### A target formation energy among crystals that contain zinc

Which of 12 crystals that contain zinc has a formation energy of −2.4473 eV/atom, within 0.1000 eV/atom? To find out, we run PW91 calculations in SIESTA, one candidate per run.

The table gives the mean atomic mass for all the candidates, known beforehand.

```
candidate        structure  mean atomic mass (u)
ZnO               wurtzite                 40.69
Zn3P2                Pn-3m                 51.62
MgZn2          cubic Laves                 51.69
ZnPtAs2                R3m                102.58
MgZnGa4O8            F-43m                 35.47
LuZnAlPd             F-43m                 93.44
ScZnAlO4               R3m                 28.76
Zn4HgS5                R3m                 62.24
Mg2ZnO3               Immm                 27.00
Mg2Zn2HgO5             R3m                 46.00
ZnBe2Cd4HgSe8           Cm                 85.34
ZnNiCuPd             F-43m                 73.51
```

Earlier results for crystals that contain zinc show that those with a higher mean atomic mass mostly have a higher formation energy, so we use that to choose.

1. The first candidate is ZnNiCuPd, and it gives −0.2371 eV/atom.
2. That is too high, so a crystal with a lower mean atomic mass comes next: Mg2ZnO3, with a mean atomic mass of 27.00 u. It gives −2.3920 eV/atom.

This is the crystal that meets −2.4473 eV/atom, and we stop.